### Volume per atom of SrTiO3 (cubic perovskite) as a function of pressure

The aim here is to find the pressure at which SrTiO3 (cubic perovskite) has a volume per atom of 11.76 Å³, within 0.02 Å³. The volume per atom was calculated with rigid-ion Morse in LAMMPS. The setting can take only the values 0, 1.5, 3 and 4.5 GPa, and no other values were available for the calculations.

The search begins at 0 GPa, with a result of 12.07 Å³. At this point the value is too high. It is known that pressure lowers the volume per atom. Following this, we chose 1.5 GPa, which gives 11.97 Å³. A straight line through the last two runs reaches the target at about 4.7 GPa. The nearest available setting is 4.5 GPa, which gives 11.77 Å³. The result falls within the tolerance, which completes the search after three runs.